From 11 crystals of space group P3m1, a crystal is to be identified whose minimum optical phonon frequency is 138 cm⁻¹, within 2 cm⁻¹. The minimum optical phonon frequency is obtained one candidate at a time from PBE+D3(BJ) calculations in VASP. Earlier calculations give the following values of bulk modulus for the candidates.

```json
[
  {"candidate": "Mo2Te3Se", "bulk modulus (GPa)": 50.1},
  {"candidate": "Hf3Se5S", "bulk modulus (GPa)": 37.7},
  {"candidate": "Mg2IBr3", "bulk modulus (GPa)": 19.8},
  {"candidate": "HfTaSe3S", "bulk modulus (GPa)": 41.0},
  {"candidate": "GaIn3S4", "bulk modulus (GPa)": 30.5},
  {"candidate": "HfAsI", "bulk modulus (GPa)": 32.2},
  {"candidate": "TiSnSeS3", "bulk modulus (GPa)": 39.1},
  {"candidate": "YAlO3", "bulk modulus (GPa)": 95.5},
  {"candidate": "LaInTe3", "bulk modulus (GPa)": 31.4},
  {"candidate": "PtSnS4", "bulk modulus (GPa)": 44.0},
  {"candidate": "Sb2Te2ICl", "bulk modulus (GPa)": 24.1}
]
```

The choice is guided by earlier results for crystals of space group P3m1: where the bulk modulus is higher, the minimum optical phonon frequency is mostly higher as well.

For TiSnSeS3, the first candidate, the calculation gives 30 cm⁻¹.

The value is too low. Taking YAlO3 next, whose bulk modulus is 95.5 GPa and thus higher, gives 137 cm⁻¹.

The search is thus complete: this crystal meets the requirement within the tolerance.